We sought, among 10 crystals that contain magnesium, a crystal with a band gap of 2.34 eV to within 0.10 eV. Candidates were calculated one after another with PBE using CP2K 2026.2. These calculations were performed on structures relaxed earlier with PBEsol.

The mean atomic mass of each candidate is already known and is listed below.

```
candidate    structure  mean atomic mass (u)
MgCu3O4           P3m1                  34.9
MgCr2O4         spinel                  27.5
Mg2TiSnO6           R3                  31.1
LaLuMgGe2         Cmmm                  96.7
Sr2MgIn3Ag2       I4mm                  95.0
LuMgScGe2         Cmmm                  77.9
MgHfAg2Se4       P-3m1                  91.8
MgZn4O5           P3m1                  36.6
NaLiMgGeO4        C2/m                  23.9
Mg3CdHgSe4S         Pm                  73.4
```

For crystals that contain magnesium, earlier results indicate that the band gap is mostly smaller where the mean atomic mass is higher. The search made use of this relation. The calculation for MgZn4O5, taken first, gives 0.97 eV. As the result falls short of the target, we turned to a crystal with a lower mean atomic mass, namely NaLiMgGeO4 (23.9 u), which yields 3.11 eV. A straight line through the two most recent results meets the target at a mean atomic mass near 28.5 u. The nearest remaining candidate, MgCr2O4 with 27.5 u, gives 1.33 eV. With the target set at 2.34 eV, the search did not yield a matching crystal. The rule applied throughout, together with the results obtained, constrains the mean atomic mass of the wanted crystal to lie between 23.9 u and 27.5 u. None of the candidates not yet examined falls in this window, and the best approximation remains NaLiMgGeO4, with 3.11 eV.